Which biaxial strain in the (0001) plane gives SiO2 (P3_121) a minimum direct gap of 8.02 eV, within 0.01 eV? Runs with HSE06 in VASP 6.6.1 settle it. Before the property calculations, each structure was relaxed with PBEsol. No setting other than -3, -2, -1 and 0 % can be run.

A first calculation at 0 % yields 7.97 eV.
An extreme setting was tried first. Its result falls short of the target, which leaves settings on one side only. Next: -2 %, with 8.06 eV.
The linear estimate from the last two runs is about -1.1 %, so the next run is at -1 %, the closest available setting: 8.02 eV.
The result is close enough to 8.02 eV, and the search ends here.